This study identifies, by calculation, the strain along [100] under uniaxial stress required for the minimum direct gap of Al2GaN3 (Cm) to equal 3.083 eV within 0.010 eV. All runs use PBE as implemented in VASP 6.6.1. Runs are available exclusively at 0, +1, +2 and +3 %, and no intermediate settings were examined.

The search begins at +3 %, where the value is 2.931 eV.

The starting setting lay at the end of the available range and produced a value that was too low. Only settings on one side are thus admissible, and +1 %, tested next, gives 3.079 eV.

As this matches 3.083 eV within the tolerance, the procedure is complete after two runs.